The question is simple to state: what biaxial strain in the (001) plane gives GaP (zinc blende) a minimum direct gap of 1.51 eV, to within 0.01 eV? Calculations with LDA in ABINIT 10.8.3 provide the answer. The crystal structures used here had already been relaxed with PBEsol. For this question, I am limited to 0, +0.5, +1 and +1.5 %.

My first run is at 0 %. The result is 1.67 eV. Since I began at an extreme setting and the value was too high, every remaining candidate lies on one side of it. I therefore move to +1 % and obtain 1.51 eV. That meets the target: at +1 % the value is 1.51 eV.